This search looks for the pressure that brings the Poisson's ratio of Be (hcp) to 0.0735 within 0.0010. All runs use PBEsol in Quantum ESPRESSO 7.5. We can run the calculations at 0, 1.5, 3, 4.5 and 6 GPa, and at no other settings.

Starting at 0 GPa, the calculation gives 0.0538.

Too low at the extreme setting means the remaining settings are all on one side. The next run uses 3 GPa and returns 0.0644.

From the last two runs, a straight line puts the target at about 5.6 GPa. Closest to that is 6 GPa, with a result of 0.0739.

The search is complete after three runs, since the value meets the tolerance.